Finding a crystal of the desired elastic constant C33 among crystals that contain silicon

Calculations with PBE in SIESTA were made one candidate at a time to find which of 11 crystals that contain silicon had an elastic constant C33 of 433.92 GPa, with a tolerance of 10.00 GPa.

For each candidate, the formation energy was available from previous calculations, as the table shows.

| candidate | formation energy (eV/atom) |
|---|---|
| SiPb3 (P6_3mc) | 0.404 |
| HgRu2Si (P4/mmm) | -0.220 |
| WSiGe (I4mm) | -0.075 |
| Si4SnC5 (I-4m2) | 0.041 |
| Si2Sn (P-3m1) | 0.199 |
| HfSi2SnO8 (I-4m2) | -2.538 |
| Mg4SiGe (P4/mmm) | -0.203 |
| TiSiC2 (R3m) | -0.123 |
| SiGe (wurtzite) | 0.048 |
| Ni4Si3Ge (R3) | -0.309 |
| TiMoSi2 (P-6m2) | -0.364 |

Among crystals that contain silicon, a higher formation energy had mostly gone with a lower elastic constant C33 in earlier results. The choice of candidates followed this trend.

Starting with SiGe, the calculation gave 177.00 GPa. This was too low, so a crystal with a lower formation energy was taken next: HfSi2SnO8, whose formation energy was -2.538 eV/atom. It gave 427.16 GPa. The crystal HfSi2SnO8 met the target with 427.16 GPa, after two runs.